This section describes how I searched for the share of In replaced by Al at which the density of MgIn2S4 (spinel) equals 2.614 g/cm³ within 0.070 g/cm³, with calculations at the PET-OMAD-S level in UPET 0.3.1. Only 0, 25, 50, 75 and 100 % can be used as settings.

I started at 50 %, which gives 3.420 g/cm³. Because the result is too high and a single point gives no direction, the next run was at 0 %. It yields 4.075 g/cm³. The change went the wrong way. Turning to the other side, at 100 %, gives 2.622 g/cm³. The value is within the tolerance, so the search was complete after three runs.